Among 13 films with (11-20) faces, the one with an ionisation energy of 5.352 eV, within 0.070 eV, was sought. The ionisation energy was calculated for one candidate at a time with PBEsol in VASP.

The band gap of each candidate, as known from earlier calculations, is listed in the following table.

```
candidate           crystal structure    film  band gap (eV)
LiAlO2(11-20)                    R-3m  11.2 Å          3.618
Zn4CdSeS4(11-20)                  R3m   7.8 Å          2.094
VGaC2(11-20)                      R3m   6.6 Å          0.474
YZnPO(11-20)                     R-3m   9.6 Å          1.189
Al3Ga2SbAs4(11-20)                R3m   8.2 Å          0.844
GaBN2(11-20)                      R3m   5.8 Å          2.080
Al2BiAs(11-20)                    R3m   8.5 Å          0.626
Zn4HgS5(11-20)                    R3m   7.7 Å          1.837
AlGaAsP(11-20)                   P3m1   9.8 Å          1.319
Al2GaP2N(11-20)                  P3m1   7.3 Å          1.372
Y2ScAlN4(11-20)                   R3m   8.1 Å          0.517
MgZnCdO3(11-20)                  P3m1   6.6 Å          1.373
MgCdSeS(11-20)                   P3m1  16.7 Å          1.984
```

For films with (11-20) faces, earlier results indicate that the ionisation energy is mostly higher where the band gap is larger. This was taken into account when the candidates were chosen.

1. First, Y2ScAlN4(11-20) was calculated, yielding an ionisation energy of 3.080 eV.
2. A crystal with a larger band gap was needed after this low value, and Zn4CdSeS4(11-20), at 2.094 eV, was calculated, giving 5.950 eV.
3. A straight line through the last two results indicates a band gap near 1.765 eV. Among those left, Zn4HgS5(11-20) (1.837 eV) is nearest and gave 5.950 eV.
4. As the value exceeded the target, YZnPO(11-20), whose band gap is smaller at 1.189 eV, was calculated next and gave 4.162 eV.
5. Drawing a straight line through the last two results gives a band gap of about 1.620 eV. Calculation of MgZnCdO3(11-20), the nearest remaining candidate at 1.373 eV, yielded 5.722 eV.
6. Too high a result led to the choice of a crystal with a smaller band gap, namely AlGaAsP(11-20) (1.319 eV), which yielded 5.337 eV.

This crystal is thus the one that was looked for, and no further candidates were calculated.